This search concerns BiI (C2/m) and its minimum direct gap. The target is 0.50 eV, with a tolerance of 0.01 eV. The setting to vary is the biaxial strain in the (100) plane, and the runs use PBE+D3(BJ) in GPAW 26.7.0. Calculations are available only at 0, +0.8, +1.6 and +2.4 %.

A first calculation at 0 % yields 0.60 eV. With the starting setting at the edge of what is available and its result above the target, the search can only proceed in one direction. It moves to +1.6 %, where the calculation returns 0.42 eV. A linear estimate from the last two runs puts the target near +0.89 %. The closest setting that can be used is +0.8 %. The run there gives 0.50 eV. This is within the tolerance of the target. The search stops here.